Search over biaxial strain in the (0001) plane for a target in-plane stress of Al2NiAg (R3m)

Calculations with PBE in Quantum ESPRESSO 7.5 are used to find the biaxial strain in the (0001) plane at which the in-plane stress of Al2NiAg (R3m) comes to 2.6 GPa, within 0.6 GPa. For this question, results can be obtained at -3, -1.5, +1.5 and +3 % only.

A first run was made at -1.5 %, giving -3.2 GPa. Because more stretching needs more tensile stress, a value that is too low indicates on which side the next setting should lie. The run is therefore made with +1.5 %. It gives 2.5 GPa. The result lies within the tolerance of the target, and no further runs are made. In total, two runs were required.